The formation energy of LuGa3O6 (Cm) depends on the share of Ga replaced by Al, and PBE runs in CP2K are used to find where it reaches -2.47 eV/atom, within 0.04 eV/atom. Runs are available only at the following settings: 0, 33.3, 66.7 and 100 %.

The first run, at 66.7 %, gives -2.75 eV/atom. The value is below the target, and the direction is not yet known. A second run is made at 0 %, giving -2.20 eV/atom.

From the last two runs, a linear estimate places the target at about 33 %. At 33.3 %, the nearest setting available, the result is -2.46 eV/atom. The result matches the target -2.47 eV/atom within the tolerance, so no further runs are needed.